Finding the share of S replaced by Se that gives ZnS (zinc blende) a chosen density

Which share of S replaced by Se gives ZnS (zinc blende) a density of 5.088 g/cm³ within 0.050 g/cm³? Runs with rev-vdW-DF2 in CP2K answer this. Only the settings 0, 25, 50, 75 and 100 % are available for runs.

At 75 % the value is 4.878 g/cm³.
The result is too low, but a single run does not give the direction. At 25 %: 4.350 g/cm³.
By a straight line through the last two runs, the target lies at about 95 %. Run at 100 %, the nearest available: 5.095 g/cm³.
The search is complete after three runs, as this result lies within tolerance.